We want to find the share of Si replaced by Ge at which Si5SnN8 (Pm) has a maximum zone-centre vibration frequency of 946.82 cm⁻¹, give or take 4.00 cm⁻¹. To get there, we run PET-OMAD-S+D3(BJ) in UPET. Keep in mind that the choices are 40, 60, 80 and 100 %. We can't do a run at any other setting.

At 100 %, the result is 904.16 cm⁻¹.

Here the first run already used the outermost setting and landed too low. With only one side left to try, we take 80 %, and the result is 944.04 cm⁻¹.

This result meets the target within the tolerance, and with two runs made, we're finished.